The goal is the biaxial strain in the (001) plane at which LiGa2AgS4 (I-42m) has a volume per atom of 20.36 Å³, to within 0.03 Å³. Each run uses PBEsol in VASP 6.6.1. Calculations can be done for -1.2, 0, +1.2 and +2.4 % and for no other setting.

At 0 %, the result is 20.14 Å³.

So far the result is too low. We know that stretching a crystal usually gives it more volume. That points to +2.4 %, which gives 20.54 Å³.

A straight line through the last two results points to +1.3 %. The nearest setting we can use is +1.2 %. It gives 20.35 Å³.

This meets the target, 20.36 Å³, within the tolerance. The search took three runs.